A search over biaxial strain in the (001) plane for a given strain normal to the plane in Co3S4 (Fd-3m)

The aim here is a strain normal to the plane of -2.25 % for Co3S4 (Fd-3m), accurate to 0.20 %, and the setting to vary is the biaxial strain in the (001) plane. All runs use PBE in VASP. The calculations are limited to a fixed set of settings, namely -2, -1, +1 and +2 %, and no values in between are available.

The first calculation is done at -1 %. It gives 0.98 %. The value so far is too high. Since a crystal that is stretched in a plane usually gets thinner across it, the next setting should lie on the side this indicates, and so we take +2 %, which gives -2.16 %. With this the target of -2.25 % is reached within the tolerance, and the search ends after two runs.